At which biaxial strain in the (0001) plane does the minimum optical phonon frequency of ZrHf (WC type) reach 72 cm⁻¹, within 1 cm⁻¹? Calculations with SevenNet-l3i5 in SevenNet answer this. Only the values -1, 0, +1 and +2 % can be sampled in the calculations.

The first run, at 0 %, gives 64 cm⁻¹. Too low so far. To find the direction, a second run is made at +2 %, giving 72 cm⁻¹. At +2 %, the value is 72 cm⁻¹. This meets the target of 72 cm⁻¹. The search took two runs.